## Selecting from crystals that contain aluminium by elastic constant C11

The workflow calculates the elastic constant C11 of 11 crystals that contain aluminium, one at a time. It stops when a result lies within 10 GPa of 121 GPa. The calculations use PBE in VASP.

Each candidate has a formation energy from earlier calculations. These values are collected in the following table.

| candidate | structure | formation energy (eV/atom) |
|---|---|---|
| HfAl2 | cubic Laves | −0.442 |
| Al4AsP3 | R3m | −0.588 |
| AlH3 | Fd-3m | −0.013 |
| CsAlS2 | Fd-3m | −1.081 |
| AlCd3 | P4/mmm | 0.091 |
| AlGa4As5 | R3m | −0.375 |
| YAl4N5 | I4/m | −1.116 |
| AlGa2P3 | P3m1 | −0.491 |
| AlB2N3 | I-4m2 | −0.992 |
| Al2GaB2N5 | R3m | −0.791 |
| ScAlGaN3 | I4mm | −0.958 |

Among crystals that contain aluminium, a higher formation energy mostly goes with a lower elastic constant C11. The search uses this to choose the next candidate. The search begins with YAl4N5, which gives an elastic constant C11 of 423 GPa. The value exceeds the target. A crystal with a higher formation energy is chosen next: AlGa2P3, at −0.491 eV/atom. It gives 154 GPa. A linear estimate from the last two results points to a formation energy of about −0.414 eV/atom. The closest remaining candidate is HfAl2, with −0.442 eV/atom. Its result is 255 GPa. The result for HfAl2 moved away from the target, against the rule of thumb. So the formation energy is not all that counts. The search continues. Since the value is too high, the next crystal needs a higher formation energy. AlH3 has a formation energy of −0.013 eV/atom. Its calculated value is 70 GPa. The value is too low. AlGa4As5 is calculated next, because its formation energy of −0.375 eV/atom is lower. The result is 123 GPa. The target of 121 GPa is met by this crystal. The search stops after five runs.